The question was at which pressure the lattice parameter c of TaVO5 (Cmcm) would be 6.961 Å, with a tolerance of 0.008 Å. It was answered by runs with PET-OMAD-S in UPET. At no setting other than 0, 2, 4 and 6 GPa was a run possible.

A first calculation at 0 GPa yielded 7.080 Å. The result up to this point was too high. Because pressure usually shortens the lattice parameters, the setting was changed to 2 GPa. This gave 7.016 Å.

From the last two runs, a linear estimate placed the target at roughly 3.7 GPa. The nearest setting available was 4 GPa, which gave 6.966 Å. The target of 6.961 Å was thereby met within the tolerance, and the search ended after three runs.